Screening crystals of three elements for a target elastic constant C33

Task: find which of 11 crystals of three elements has an elastic constant C33 of 221.3 GPa, within 10.0 GPa. Elastic constant C33 calculated one candidate at a time with SevenNet-0 in SevenNet 0.13.0.

Mean nearest-neighbour distance for each candidate, from earlier calculations:

| candidate | structure | mean nearest-neighbour distance (Å) |
|---|---|---|
| RbIF2 | R-3m | 2.28 |
| ZrWC | P3m1 | 2.20 |
| ZrMo3N4 | P-6m2 | 2.17 |
| Fe2NiCu | R-3m | 2.49 |
| Ta4NbC5 | R-3m | 2.24 |
| YMnAs2 | P4/nmm | 2.66 |
| CaCuSi | P-62m | 2.71 |
| Al2CoPt | P4/mmm | 2.54 |
| CuSbTe2 | P-4m2 | 2.69 |
| TiZnO3 | R-3c | 1.96 |
| TaNbN2 | P-6 | 2.09 |

Among crystals of three elements, those with a larger mean nearest-neighbour distance have mostly had a lower elastic constant C33 in earlier results, so the search uses mean nearest-neighbour distance as a guide. The first candidate, CaCuSi, gives 114.5 GPa. This is too low, so the next candidate has a smaller mean nearest-neighbour distance: Al2CoPt, with 2.54 Å. It gives 218.1 GPa. This crystal fits. No further candidates checked.